# Adjusting the strain along [100] under uniaxial stress to reach a target volume per atom in SiC (Cm)

A value of the strain along [100] under uniaxial stress is looked for at which the volume per atom of SiC (Cm) lies within 0.005 Å³ of 10.602 Å³. The calculations are done in GPAW with PBE. Calculations can be run only at the following settings: -0.8, 0, +0.8 and +1.6 %.

The first run is made at 0 %, and a value of 10.636 Å³ is obtained.

A value that is too high has been obtained. As stretching a crystal usually gives it more volume, the next run is made at -0.8 %. This run yields 10.601 Å³. The result is close enough to the target, 10.602 Å³, and no further runs are needed. In total, two runs were made.